This search looks through 9 crystals of space group I-42d for a band gap of 1.080 eV, within 0.100 eV. I ran AM05 calculations in Quantum ESPRESSO for one candidate after another. The crystal structures were relaxed beforehand with PBEsol. Below, each candidate is shown with its mean atomic mass, known in advance.

| candidate | mean atomic mass (u) |
|---|---|
| MgSiP2 | 29 |
| In2SbAs | 107 |
| WS2 | 83 |
| GaAuS2 | 83 |
| GeO2 | 35 |
| MgSiN2 | 20 |
| TiS2 | 37 |
| AgGaS2 | 60 |
| SnS2 | 61 |

Earlier results for crystals of space group I-42d link the two properties: a higher mean atomic mass mostly means a smaller band gap. I pick the candidate accordingly.

Starting candidate: In2SbAs, result 0.000 eV. The result is below the target. Next came WS2, with a lower mean atomic mass of 83 u, which gave 0.000 eV. To bring the value up, I picked AgGaS2, with a lower mean atomic mass (60 u), and got 0.866 eV. Since the value falls short of the target, I took TiS2, whose mean atomic mass is lower at 37 u. The result was 1.406 eV. The search closes without a match. Judging by the guiding rule and what I have computed so far, the mean atomic mass of the wanted crystal should be between 37 u and 60 u. Among the candidates I have not yet tried, none lies in this window. The nearest value I obtained was AgGaS2's, at 0.866 eV.